We search for the strain along [010] under uniaxial stress that brings the mean nearest-neighbour distance of AlGaO3 (C2/m) to 1.816 Å within 0.001 Å, using PBE in VASP 6.6.1. We can run calculations only at -3, -1.5, 0, +1.5 and +3 %.

The first run, at 0 %, gives 1.820 Å.
The current result is too high, and stretching a crystal usually moves its atoms apart. The search therefore tries -3 % next and obtains 1.811 Å.
The straight line through the two latest runs hits the target at about -1.3 %. We take -1.5 %, the nearest setting, and obtain 1.816 Å.
The target is met at -1.5 %, where the value is 1.816 Å. The search uses three runs.